The aim of this experiment is to find the share of Ge replaced by C at which Si7Ge3 (Imm2) has a lattice parameter b of 17.63 Å, with a tolerance of 0.10 Å. The runs use PBE in the unnamed code. The possible settings for a run are limited to 0, 33.3, 66.7 and 100 %, so the answer has to be found among these values.

A first calculation at 0 % returns 19.60 Å. The value obtained at the extreme setting used first is too high. This leaves only the settings on one side to be examined, beginning with 33.3 %, for which the calculation gives 18.83 Å. Assuming a straight-line dependence through the last two runs, the target would be met at about 85 %. At 100 %, the nearest available setting, the result is 17.35 Å. The runs at 33.3 % and 100 % fall on either side of the target, so we try 66.7 % between them and obtain 17.93 Å. The search ends without a match. Between 66.7 % and 100 % there is no further setting, and the target of 17.63 Å lies between their results. Neither is close enough. The nearer result belongs to 100 %, namely 17.35 Å. Interpolating linearly, the target would be reached at about 84 %.